Search among crystals of space group I-4m2 that contain selenium for a crystal with a specified density of states near the Fermi level

From 12 crystals of space group I-4m2 that contain selenium, a crystal with a density of states near the Fermi level of 0.20 states/eV per atom, within 0.02 states/eV per atom, was sought. Each candidate was calculated individually with PBEsol in GPAW.

Previously calculated values of the volume per atom for the candidates are summarised below.

```
candidate	volume per atom (Å³)
ScInGeSe4	23.42
LiIn2BiSe2	29.38
ZrTiSe4	23.47
GaInGeSe4	22.83
Ga2GeTe2Se2	24.04
In2AuBiSe2	30.43
MgCu2SeS2	19.69
GaGeBiSe4	24.03
TiSeSN2	14.09
RbMn2AsSe	27.02
InGeBiSe4	25.33
ScBSe3	19.86
```

Among crystals of space group I-4m2 that contain selenium, earlier results showed that the density of states near the Fermi level was mostly lower where the volume per atom was larger, and candidates were chosen accordingly.

The first candidate was ScBSe3, for which the density of states near the Fermi level came out as 0.31 states/eV per atom. As the last result was too high, the search moved to a larger volume per atom and took GaInGeSe4 (22.83 Å³), giving 0.29 states/eV per atom. Since the value exceeded the target, the next candidate had a larger volume per atom. This was InGeBiSe4 (25.33 Å³), which gave 0.21 states/eV per atom. This crystal met the requirement, and the search ended after three runs.